Looking through crystals of three elements to match a required effective electron mass

I wanted to find out which of 13 crystals of three elements had an effective electron mass of 0.28 mₑ, within 0.02 mₑ. The candidates were calculated one at a time with PBE in GPAW 26.7.0. The crystal structures used here had been relaxed beforehand with PBEsol.

For each candidate, the minimum direct gap was known from earlier calculations. The values were as follows.

```
candidate  structure  minimum direct gap (eV)
Cd2TeS         P-4m2                    0.570
SiGe3O8         Immm                    2.285
AlNO4           P2_1                    5.785
Pb2OF5          C2/m                    1.528
AlInP2         P-4m2                    1.763
Ta2Cd2O7       Fd-3m                    2.538
NaH2N           Fddd                    2.014
Cu4BrCl3        P3m1                    0.384
SiSnC2          P3m1                    1.975
Li8SnO6       P6_3cm                    2.427
Si2GeO6           C2                    4.969
TlBiI4          Cmmm                    0.979
Zn3CdO4           Pm                    0.356
```

Since earlier results for crystals of three elements mostly paired a larger minimum direct gap with a larger effective electron mass, this was used to decide which candidate to try. I started with Pb2OF5, which gave 0.46 mₑ. To bring the value down, a candidate with a smaller minimum direct gap was needed. The choice was Cu4BrCl3, at 0.384 eV, and its result was 0.17 mₑ. A linear estimate from the last two results placed the target at a minimum direct gap of about 0.818 eV. The nearest candidate left was TlBiI4 (0.979 eV), which gave 0.30 mₑ. Since this was close enough to 0.28 mₑ, this crystal was the one looked for and the search ended after three runs.